One candidate at a time, HSE06 calculations in VASP 6.6.1 give the electron affinity of 9 films that contain titanium, with the aim of reaching 5.0 eV within 0.1 eV. The crystal structures had been relaxed with r2SCAN before these calculations. For each candidate, the band gap is already known from earlier calculations and is given below.

```
candidate	crystal structure	film	band gap (eV)
Li2TiF6(001)	P4_2/mnm	18.1 Å	6.70
TiRhAs(110)	half-Heusler	8.2 Å	0.63
TiRuTe(110)	half-Heusler	10.7 Å	0.88
TiSiC2(11-20)	P3m1	4.9 Å	1.18
ZrTiO4(001)	C2/m	14.4 Å	4.16
SrCaTi2O6(100)	I-42m	5.4 Å	4.76
ThTi2O6(010)	C2/m	7.6 Å	4.75
TiGeO4(100)	I-4m2	5.6 Å	3.85
HfTiS4(010)	Cmmm	12.6 Å	0.56
```

Since earlier results for films that contain titanium show that those with a larger band gap mostly have a smaller electron affinity, the band gap of each candidate offered a guide to where its electron affinity would lie.

1. The first candidate is HfTiS4(010), and its electron affinity comes out as 6.0 eV.
2. The result lies above the target. The next candidate therefore has a larger band gap: TiRuTe(110), at 0.88 eV, which gives 3.5 eV.
3. This is too low, so a crystal with a smaller band gap is next: TiRhAs(110), whose band gap is 0.63 eV. It gives 3.7 eV.

Taken together, the results so far and the rule that guided the search place the band gap of the wanted crystal between 0.56 eV and 0.63 eV. None of the candidates still untried falls within that interval, so the search ends here after three runs. The closest result was that of HfTiS4(010), at 6.0 eV.